For BN (zinc blende), the band gap depends on thickness of a film with (110) faces. The aim is a value of 1.0 eV, within 0.1 eV. The calculations are done with r2SCAN in VASP. Before these calculations, the structures were relaxed. The method for that step was PBE. The settings at which a calculation may be performed are restricted to 3.8, 6.4, 9 and 11.5 Å.

At 11.5 Å, the first run yields 3.1 eV. The first value was too high. It came from a setting at the end of the range. Every other setting lies on the same side. We try 9 Å and get 2.9 eV.

The last change helped but fell short. Continue in the same direction to 6.4 Å. There the value is 2.8 eV. The direction was right. The step was too short. So 3.8 Å is next, and it gives 1.0 eV. This is within the tolerance. The search ends here.